We look for a formation energy of -0.56 eV/atom, within 0.05 eV/atom, among 13 crystals that contain zinc. The formation energy is calculated with PBE in the unnamed code, one candidate at a time. From earlier calculations, each candidate has a known volume per atom. The table collects them.

| candidate | structure | volume per atom (Å³) |
|---|---|---|
| Zn5TeSe3S | Imm2 | 23.964 |
| Ca2Zn3Te3Se2 | R3m | 31.862 |
| ZnSnBi2O6 | Cm | 15.014 |
| Zn2SeS | P3m1 | 21.835 |
| MnZn5O6 | Cm | 12.519 |
| Zn6Te3SeS2 | P31m | 25.291 |
| Zn2Ni2BiAs | P4mm | 16.144 |
| ZnCdTeSe | R3m | 29.591 |
| Sc3Zn2GaO8 | R-3m | 11.834 |
| TiZn2SnO6 | C2/m | 12.574 |
| Mg4ZnHgSe2S4 | Cm | 24.358 |
| MgZn4CoO6 | P3m1 | 12.244 |
| ZnSnO3 | R3c | 11.705 |

Among crystals that contain zinc, a larger volume per atom mostly goes with a higher formation energy, according to earlier results. That helps us pick the next candidate. First candidate: TiZn2SnO6. Its formation energy is -1.92 eV/atom. That is too low. So next we pick a crystal with a larger volume per atom: Zn6Te3SeS2, at 25.291 Å³. It gives -0.56 eV/atom. It meets the target within the tolerance. We have found our crystal.